**Searching crystals of space group P31m for a given band gap**

The aim is to find, among 11 crystals of space group P31m, a crystal whose band gap is 0.560 eV, to within 0.100 eV. Candidates are calculated one after the other using LDA in Quantum ESPRESSO. Each crystal structure had first been relaxed with PBEsol, and these calculations build on that.

Each candidate's mean atomic mass is already available, as listed here.

| candidate | mean atomic mass (u) |
|---|---|
| TiCoGe | 60 |
| Pt6Si2Ge | 144 |
| MgZn2Cd3Te6 | 105 |
| Al6Sb3AsP2 | 55 |
| AlGa2B3N6 | 24 |
| AlGa2In3As6 | 80 |
| ScAl2In3N6 | 44 |
| Al2GaB3N6 | 20 |
| Al6Sb3As2P | 59 |
| Mg2ZnCd3Te6 | 101 |
| AlGa2In3N6 | 50 |

As a guide, earlier results show that crystals of space group P31m with a higher mean atomic mass mostly have a smaller band gap.

Starting with TiCoGe, the calculation gives 0.000 eV. That is below the target. Next comes ScAl2In3N6, with a lower mean atomic mass of 44 u, and it gives 1.301 eV. A straight line through the last two results puts the target at a mean atomic mass of about 53 u. Of the candidates left, Al6Sb3AsP2 comes nearest, at 55 u, and gives 0.183 eV. Drawing a straight line through the two latest results, the target should lie near a mean atomic mass of 51 u. The closest remaining candidate is AlGa2In3N6 (50 u), which yields 0.580 eV. This meets the target: AlGa2In3N6, with 0.580 eV, found after four runs.